Value of pressure giving a required lattice parameter a for PbS (rock salt)

For PbS (rock salt), the pressure is varied until the lattice parameter a is 5.9289 Å within 0.0070 Å. All runs use r2SCAN in VASP. The available settings are limited to 0, 1.5, 3 and 4.5 GPa.

The search starts at 3 GPa, with a result of 5.8823 Å.

So far the result is too low, and because pressure usually shortens the lattice parameters, the search moves to 1.5 GPa: 5.9265 Å.

This meets the target within the tolerance. The search ends after two runs.